# Finding the thickness of a film with (001) faces that gives NaCl (rock salt) a desired mean nearest-neighbour distance

The question addressed here is at which thickness of a film with (001) faces the mean nearest-neighbour distance of NaCl (rock salt) reaches 2.7711 Å, within 0.0010 Å, and it is answered by PET-MAD-S 1.6 calculations in UPET 0.3.1. Calculations are available only at 5.6, 8.4, 11.2 and 14 Å, so the answer can be given only in terms of these settings.

The first setting tried is 5.6 Å, which gives 2.7568 Å. With the first run at one end of the range producing a value that was too low, only settings lying on one side were left to examine. Of these, 8.4 Å came next, and the result was 2.7714 Å. This falls within the tolerance around the target of 2.7711 Å, so the search closes after two runs.